### Locating the biaxial strain in the (010) plane at which SiCO4 (P2_1) reaches the wanted volume per atom

This search fixes the biaxial strain in the (010) plane for which SiCO4 (P2_1) reaches a volume per atom of 11.167 Å³, give or take 0.020 Å³. Calculations: PBE, Quantum ESPRESSO 7.5. The only settings we can calculate are 0, +0.8, +1.6 and +2.4 %.

Starting point 0 %. Result: 11.020 Å³. The value so far is too low. Since stretching a crystal usually gives it more volume, the next run moves to +1.6 %, which gives 11.343 Å³. A straight line through the last two runs reaches the target at about +0.73 %. The nearest available setting is +0.8 %, and it gives 11.181 Å³. We stop at +0.8 %, where the value of 11.181 Å³ meets the target. The search uses three runs.